Among 8 crystals of the CsCl type that contain ruthenium, which reaches an elastic constant C44 of 101.9 GPa to within 3.0 GPa? Calculations with VASP 6.6.1 at the r2SCAN level, one crystal at a time, decide it. Each candidate's mean nearest-neighbour distance, from earlier calculations:

| candidate | mean nearest-neighbour distance (Å) |
|---|---|
| ScRu | 2.7708 |
| GaRu | 2.5994 |
| TiRu | 2.6584 |
| AlRu | 2.5845 |
| VRu | 2.5889 |
| LuRu | 2.8759 |
| HfRu | 2.7940 |
| ZrRu | 2.8237 |

Among crystals of the CsCl type that contain ruthenium, a larger mean nearest-neighbour distance has mostly gone with a lower elastic constant C44 in earlier results. The choice follows this.

1. The first candidate is TiRu, with an elastic constant C44 of 93.4 GPa.
2. Too low. Next is VRu, with the smaller mean nearest-neighbour distance of 2.5889 Å, giving 103.3 GPa.

That matches 101.9 GPa within tolerance, and this crystal is the one looked for, found after two runs.